# Identification of a crystal with a specified Debye temperature among crystals of space group Cm

Among 14 crystals of space group Cm, the one with a Debye temperature of 416.68 K, within 10.00 K, is sought. The Debye temperature is calculated with PET-MAD-S 1.6 in UPET for one candidate at a time. For each candidate, the mean nearest-neighbour distance obtained in earlier calculations is shown below.

| candidate | mean nearest-neighbour distance (Å) |
|---|---|
| HfTa2Nb4N7 | 2.175 |
| Si2Ge3Sn3 | 2.510 |
| AlInP2 | 2.417 |
| Cu2GeS3 | 2.239 |
| Al2GaIn2P5 | 2.401 |
| Ga5In2As7 | 2.477 |
| Si3Ge7 | 2.408 |
| Y3ScGa2N6 | 2.064 |
| Si4Ge5Sn2C | 2.310 |
| Al2In4As3N3 | 2.172 |
| Mg2Cd3Te3Se2 | 2.684 |
| Ga2InSb2As | 2.568 |
| Al3Ga3SbAs3P2 | 2.425 |
| Zr4HfV2N7 | 2.157 |

Among crystals of space group Cm, earlier results show that the Debye temperature is mostly lower where the mean nearest-neighbour distance is larger. The candidates are chosen with this in mind.

As the first candidate, Al3Ga3SbAs3P2 is calculated, and its Debye temperature comes out as 361.47 K.

A smaller mean nearest-neighbour distance is sought in the next candidate because the last result lies below the target. This leads to Si4Ge5Sn2C, with 2.310 Å, which gives 363.27 K.

This result is below the target, so a crystal with a smaller mean nearest-neighbour distance is taken next: Cu2GeS3, whose mean nearest-neighbour distance is 2.239 Å. It gives 299.24 K.

Contrary to expectation, Cu2GeS3 gives a value further from the target. This indicates that the mean nearest-neighbour distance is not all that counts, and further candidates are considered. A smaller mean nearest-neighbour distance is sought in the next candidate because the last result lies below the target. This leads to Y3ScGa2N6, with 2.064 Å, which gives 410.33 K.

The target is thereby met within the tolerance, and this crystal is taken as the one looked for.